For LaPb3 (Cu3Au type), we seek the share of Pb replaced by Sn that brings the transverse speed of sound to 1.45 km/s, allowing a deviation of 0.03 km/s. The values come from UPET calculations with PET-OMAD-S. Calculations are available at 0, 33.3, 66.7 and 100 % and at no other settings.

We begin at 33.3 %, where the calculation yields 1.08 km/s.

Because one result cannot indicate the direction, and this one lies below the target, a second point at 100 % is calculated. It comes out at 1.46 km/s.

Here the result agrees with the target of 1.45 km/s to within the tolerance, and the search closes after two runs.

If the runs are interpolated, the setting for exactly 1.45 km/s comes out at about 98.2 %.